Biaxial strain in the (11-20) plane and the density of Al2SbAs (R3m): locating a target value

We want the density of Al2SbAs (R3m) to be 4.064 g/cm³, within 0.008 g/cm³. The question is which biaxial strain in the (11-20) plane gives this. Calculations with r2SCAN+rVV10 in VASP answer it. Calculations are available only at -1, 0, +1 and +2 %.

First, a run at 0 %. This gives 4.012 g/cm³. The value so far is too low. We know that stretching a crystal usually lowers its density. So the next setting is -1 %, on the side this points to. It gives 4.067 g/cm³. This meets the target of 4.064 g/cm³ within the tolerance. The search took two runs. The exact target of 4.064 g/cm³ would lie at about -0.95 %, by interpolation between the runs.